The aim is to find the share of C replaced by Ge at which SiC (wurtzite) has a lattice parameter c of 5.0385 Å, to within 0.0700 Å. Each run uses LDA in SIESTA 5.4.2. Runs can be performed at 0, 33.3, 66.7, 83.3 and 100 % and at no other settings.

A first calculation at 66.7 % yields 5.8794 Å. Since the value is too high and one run cannot indicate the direction, 0 % is tried next and gives 5.0314 Å. The target was 5.0385 Å. This result is within the tolerance, so no further run is needed.